Which of these 9 crystals that contain nitrogen has an electronic permittivity of 5.894, within 0.060? To find out, I calculate the electronic permittivity for one candidate at a time with AM05 in VASP. The structures used here come from an earlier relaxation with PBE, not with the method used for these values.

We already have the band gap of each candidate from earlier calculations. I have listed them here:

| candidate | structure | band gap (eV) |
|---|---|---|
| Ge2SiN4 | I-42d | 2.4 |
| GaAlN2 | P3m1 | 2.7 |
| AlBN2 | P3m1 | 4.1 |
| Ge3N4 | I-43d | 1.6 |
| ScAlN2 | P3m1 | 3.2 |
| ScGa2N3 | P6_3mc | 2.1 |
| ScInN2 | R-3m | 1.8 |
| AlGa2N3 | P6_3mc | 2.4 |
| Si3N4 | I-43d | 3.9 |

What helps here is that, for crystals that contain nitrogen, earlier results show a larger band gap mostly going with a lower electronic permittivity. I picked candidates on that basis. The first candidate was Si3N4, with an electronic permittivity of 4.736. The value is too low, so the next choice was ScAlN2, whose band gap is smaller at 3.2 eV. It came out at 5.915. That matches the target of 5.894 within the tolerance, so this is the crystal I was looking for. It took two runs to find it.